Data on crystals that contain magnesium: selection by transverse speed of sound

Which of 10 crystals that contain magnesium has a transverse speed of sound of 2.1 km/s, within 0.1 km/s? The transverse speed of sound is calculated for one candidate at a time, with r2SCAN in VASP 6.6.1. Below, the mean atomic mass, already known for every candidate, is listed.

```json
[
  {"candidate": "MgV2O6", "structure": "C2/m", "mean atomic mass (u)": 24.69},
  {"candidate": "MgCdO2", "structure": "P3m1", "mean atomic mass (u)": 42.18},
  {"candidate": "Mg5Se4S", "structure": "Immm", "mean atomic mass (u)": 46.95},
  {"candidate": "MgAu", "structure": "CsCl type", "mean atomic mass (u)": 110.64},
  {"candidate": "MgHgS2", "structure": "P-4m2", "mean atomic mass (u)": 72.25},
  {"candidate": "Mg3GaN", "structure": "Pm-3m", "mean atomic mass (u)": 31.33},
  {"candidate": "RbMg4As2P", "structure": "P4/mmm", "mean atomic mass (u)": 45.44},
  {"candidate": "Mg2Si", "structure": "antifluorite", "mean atomic mass (u)": 25.56},
  {"candidate": "Mg3BN3", "structure": "P4/mmm", "mean atomic mass (u)": 17.96},
  {"candidate": "Mg4Te3S", "structure": "Cm", "mean atomic mass (u)": 64.01}
]
```

Among crystals that contain magnesium, a higher mean atomic mass has mostly been found together with a lower transverse speed of sound in earlier results, and the selection was guided accordingly. MgCdO2 is calculated first. A transverse speed of sound of 2.5 km/s is obtained. With the result too high, Mg5Se4S is taken next, as its mean atomic mass of 46.95 u is higher. It gives 3.5 km/s. Contrary to the rule of thumb, Mg5Se4S lies further from the target. The mean atomic mass alone therefore does not decide the result, and the search goes on. A crystal with a higher mean atomic mass is required, as the last value is too high. MgHgS2, whose mean atomic mass is 72.25 u, yields 1.9 km/s. The straight line through the two latest results indicates a mean atomic mass of about 69.09 u. Among those left, Mg4Te3S, at 64.01 u, is nearest. It yields 2.1 km/s. The target of 2.1 km/s is matched within the tolerance by this crystal, and the search was closed after four runs.